The density of MnCuSb (I-4m2) depends on the biaxial strain in the (001) plane. Using MACE-MPA-0 in MACE 0.3.16, we search for the setting that brings it to 6.921 g/cm³, within 0.010 g/cm³. Only the settings -2, -1, 0, +1 and +2 % can be used in the calculations.

The first run, at -2 %, gives 7.119 g/cm³. The value obtained so far is too high. Since stretching a crystal usually lowers its density, the next run uses 0 %, which gives 6.986 g/cm³. The last two runs suggest, by a linear estimate, a setting of about +1.0 %. The closest one available is +1 %, and it yields 6.917 g/cm³. With this value the target of 6.921 g/cm³ is met within the tolerance, and the search is finished.